## Target maximum zone-centre phonon frequency without LO shift of SiC (R3m): scan over strain along [1-100] under uniaxial stress

At which strain along [1-100] under uniaxial stress does the maximum zone-centre phonon frequency without LO shift of SiC (R3m) come to 951.6 cm⁻¹, within 1.0 cm⁻¹? Runs with r2SCAN in the unnamed plane-wave code were made to find out. Runs were possible only at the following settings: -3, -1.5, 0, +1.5 and +3 %.

The first run, at 0 %, gave 963.1 cm⁻¹. The result exceeded the target, but a single run gave no direction. A second run at +1.5 % gave 957.3 cm⁻¹. A straight line through the last two runs reached the target at about +3.0 %. The nearest setting available, +3 %, gave 952.0 cm⁻¹. This was close enough to 951.6 cm⁻¹, and the search was closed after three runs.